### SrTiO3 (cubic perovskite): minimum direct gap controlled by pressure

To locate the pressure that brings the minimum direct gap of SrTiO3 (cubic perovskite) to 2.30 eV (tolerance 0.01 eV), we carried out a series of PBE calculations with Quantum ESPRESSO 7.5. Calculations are available only at the following settings: 0, 4, 8, 12 and 16 GPa.

At 0 GPa, the calculation gives 2.20 eV. A value below the target at the limiting setting restricted the search to the settings on the opposite side. Accordingly, 8 GPa was chosen for the second run, and it gave 2.26 eV.

A linear estimate from the last two results places the target near 13.3 GPa. At the closest available setting, 12 GPa, we obtain 2.28 eV. From a linear estimate based on the last two runs, the target should be reached near 16.0 GPa. The run at 16 GPa, the nearest available setting, gives 2.30 eV. With the target of 2.30 eV reproduced within the tolerance, the search is complete.